Searching crystals that contain aluminium for a target formation energy

Using PBEsol in VASP, I calculate the formation energy of 11 crystals that contain aluminium one at a time until one gives −3.0845 eV/atom within 0.1000 eV/atom.

Earlier calculations provide the volume per atom for each candidate, as follows.

```
candidate,volume per atom (Å³)
MgZrAl2O6 (Pmma),9.48
Y6AlInN8 (P-42m),16.47
Al3Sn (Cmmm),19.18
Al3InPd2 (Fmm2),16.90
TaAl3 (P4/mmm),16.43
Al4O5 (Cmcm),10.31
MgZnAl4Te8 (F-43m),27.80
Al2CdCu (P-3m1),18.11
Al2GaBP4 (P3m1),18.11
TiAl3Ni3Mo (R3m),13.08
La3AlO6 (Cmc2_1),15.20
```

My choice was guided by earlier results for crystals that contain aluminium. In these, a larger volume per atom mostly comes with a higher formation energy. For Al3Sn, the first candidate, I get 0.1382 eV/atom. To bring the value down, I pick Al4O5, with a smaller volume per atom (10.31 Å³), and get −2.6520 eV/atom. The result is too high. I move to a smaller volume per atom and try MgZrAl2O6 (9.48 Å³), which gives −3.1020 eV/atom. It matches the target of −3.0845 eV/atom, so the search ends with this crystal.